The question is which pressure gives TaMo7 (C2/m) a lattice parameter a of 5.4781 Å, to within 0.0050 Å, and it is answered by r2SCAN calculations in VASP. Here the available settings are 0, 4, 8 and 16 GPa, and results exist for no others.

The search opens with a run at 0 GPa, which gives 5.5026 Å. The result up to now is too high. It is known that pressure usually shortens the lattice parameters, so the setting should be changed in that sense, and we therefore try 4 GPa, obtaining 5.4753 Å.

Since this lies within the tolerance of the target value, we stop here, having made two runs in total. Interpolating between the runs, we estimate that a value of exactly 5.4781 Å would lie at about 3.59 GPa.